**Tuning the maximum zone-centre phonon frequency without LO shift of TaNbAs2 (Imm2) by biaxial strain in the (001) plane**

At which biaxial strain in the (001) plane does the maximum zone-centre phonon frequency without LO shift of TaNbAs2 (Imm2) reach 268 cm⁻¹, within 1 cm⁻¹? I answer this question with calculations using PET-OMat-S in UPET. The available data are limited to the settings -1, -0.5, 0, +0.5 and +1 %.

A first calculation at +1 % yields 264 cm⁻¹. I began at one end of the range of settings, and the result there was too low. All remaining candidates lie on the opposite side, so the second run uses +0.5 %. It gives 268 cm⁻¹. This meets the target of 268 cm⁻¹ within the tolerance, which concludes the search.